The volume per atom of BaTiO3 (cubic perovskite) as a function of biaxial strain in the (110) plane

The search concerns BaTiO3 (cubic perovskite) and asks which biaxial strain in the (110) plane brings its volume per atom to 13.4 Å³, within 0.1 Å³. The answer is obtained from CHGNet 0.3.0 calculations in the chgnet package. Calculations are available only at -3, -1.5, 0, +1.5 and +3 %.

At 0 %, the starting point, the calculation gives 13.2 Å³.

Because stretching a crystal usually gives it more volume, a value that is too low points to +3 % as the next setting. This run gives 13.7 Å³.

A linear estimate from the last two runs places the target at about +1.2 %. The run is made at +1.5 %, the nearest available setting, and gives 13.4 Å³.

With this result inside the tolerance, the search is complete after three runs.

All runs are listed in the following table in the order of their execution.

| strain (%) | volume per atom (Å³) |
|---|---|
| 0 | 13.2 |
| 3 | 13.7 |
| 1.5 | 13.4 |